A set maximum zone-centre phonon frequency without LO shift sought among crystals that contain niobium

Of 13 crystals that contain niobium, one was sought with a maximum zone-centre phonon frequency without LO shift of 409 cm⁻¹, within 20 cm⁻¹. The maximum zone-centre phonon frequency without LO shift was calculated candidate by candidate, using PET-OMat-S in UPET 0.3.1. Earlier calculations had given the volume per atom for every candidate. These values are listed below.

| candidate | structure | volume per atom (Å³) |
|---|---|---|
| TaNb3P4 | C2 | 16.10 |
| TiTaNb2Ru8 | R3m | 15.58 |
| Nb3CrC2N2 | Cm | 10.69 |
| Nb2AsP | Cm | 17.01 |
| Ti2NbPt | Heusler | 16.11 |
| NbVW2Si5 | Cm | 14.20 |
| YNbCS | R3m | 15.95 |
| TaNb2Co3 | Cm | 14.42 |
| KNaNbSe2 | P3m1 | 27.38 |
| Nb3Ni3Si2GeSn | Pm | 15.86 |
| Nb8GaNi2Si | P422 | 16.43 |
| Nb2VSn | Ama2 | 17.85 |
| Nb2W2CN | P4mm | 13.01 |

Earlier results for crystals that contain niobium showed that those with a larger volume per atom mostly had a lower maximum zone-centre phonon frequency without LO shift. This guided the choice of candidates. A first calculation on Nb3CrC2N2 gave a maximum zone-centre phonon frequency without LO shift of 670 cm⁻¹. Since the value was too high, the next candidate needed a larger volume per atom. Nb2VSn, at 17.85 Å³, was run and gave 225 cm⁻¹. A straight line through the last two results put the target at a volume per atom of about 14.89 Å³. Of those left, TaNb2Co3 came nearest (14.42 Å³) and gave 257 cm⁻¹. Below target, so the search went to Nb2W2CN, whose volume per atom of 13.01 Å³ is smaller. Result: 634 cm⁻¹. The last two results, joined by a straight line, placed the target near a volume per atom of 13.85 Å³. The nearest candidate left, NbVW2Si5 at 14.20 Å³, was run next and gave 402 cm⁻¹. The value fell within the tolerance, so the search ended with this crystal.